At which strain along [111] under uniaxial stress does the uniaxial stress of GaP (zinc blende) come to 1.39 GPa, within 0.30 GPa? This is answered with PBE in Quantum ESPRESSO 7.5. Values can be obtained at -2, -1, +1 and +2 %, but not in between.

The first run, at -1 %, gives -1.52 GPa.

The result so far is too low. Since more stretching needs more tensile stress, the next setting is +2 %. It gives 2.91 GPa.

By a linear estimate from the last two runs, the target lies at about +1.0 %. The next run is at +1 %, the closest setting. It gives 1.47 GPa.

This meets the target of 1.39 GPa within the tolerance. The search is complete.